Calculations with SevenNet-l3i5, run in SevenNet, were set up to find the pressure at which the lattice parameter a of VRuBi2O6 (P4/mmm) reached 5.5167 Å, give or take 0.0050 Å. Only a fixed set of settings was available for the simulations: 0, 4, 8 and 12 GPa.

The initial run was made at 4 GPa and gave 5.4843 Å. The value so far was too low. Since pressure usually shortens the lattice parameters, the next run used 0 GPa, which gave 5.5190 Å. This matched 5.5167 Å closely enough, and the search was complete.